## Share of Au replaced by Pt as a control on the density of AgAu4 (P-1)

The task is to find the share of Au replaced by Pt at which AgAu4 (P-1) has a density of 19.22 g/cm³, to within 0.10 g/cm³. The calculations use EAM in LAMMPS. Only the settings 0, 25, 62.5, 75 and 100 % are available for runs.

Starting at 25 % gives 18.10 g/cm³. Too low, but a single point does not tell the direction. The second run, at 62.5 %, gives 18.92 g/cm³. A straight line through the last two runs reaches the target at about 76 %. The nearest available setting is 75 %, which gives 19.17 g/cm³. The deviation from the target of 19.22 g/cm³ is within the tolerance, so no further runs are needed.

The following table summarizes every run in the order in which it was performed.

```
share replaced (%)  density (g/cm³)
25                            18.10
62.5                          18.92
75                            19.17
```